### Tuning the minimum optical phonon frequency of WS2 (P6_3/mmc) by pressure

Target: a minimum optical phonon frequency of 33.4 cm⁻¹ (within 0.4 cm⁻¹) for WS2 (P6_3/mmc). The pressure is varied and each setting is calculated with PBE+D3(BJ) in VASP. The entries for this crystal cover 0, 1, 2 and 3 GPa and no other settings.

First run: 3 GPa, giving 38.2 cm⁻¹. A value above the target at the end of the range leaves only one direction open. The run with 2 GPa comes next and gives 35.9 cm⁻¹. Drawing a straight line through the last two runs puts the target near 0.9 GPa. The closest available setting is 1 GPa, which gives 33.4 cm⁻¹. This satisfies the tolerance. No more settings are tried.